Here the aim was a minimum optical phonon frequency of 94.35 cm⁻¹, within 3.00 cm⁻¹, among 9 crystals of space group R3. Each candidate was calculated in turn at the r2SCAN level in the unnamed code. Earlier calculations provide the mean nearest-neighbour distance for every candidate, as given below.

```
candidate   mean nearest-neighbour distance (Å)
YAl3O6                                    1.903
Mg2SiGeSe6                                2.516
Mg2HfGeSe6                                2.610
LuAl3O6                                   1.897
Al3InO6                                   1.892
TaWMoN3                                   2.188
ScIn3O6                                   2.104
LuScAlBiO6                                2.023
Ga5InN6                                   1.962
```

Earlier results for crystals of space group R3 show that those with a larger mean nearest-neighbour distance mostly have a lower minimum optical phonon frequency, and this trend guided the choice of candidates.

1. For TaWMoN3, the first candidate, the calculated minimum optical phonon frequency is 151.18 cm⁻¹.
2. Next, Mg2HfGeSe6 was chosen for its larger mean nearest-neighbour distance of 2.610 Å, since the previous value was too high. It yields 56.08 cm⁻¹.
3. Assuming a linear relation between the last two points, the target corresponds to a mean nearest-neighbour distance of roughly 2.440 Å. Among the candidates left, Mg2SiGeSe6 is closest at 2.516 Å, and it yields 94.80 cm⁻¹.

With this result within the tolerance, the crystal meets the target of 94.35 cm⁻¹, and no further candidates were examined.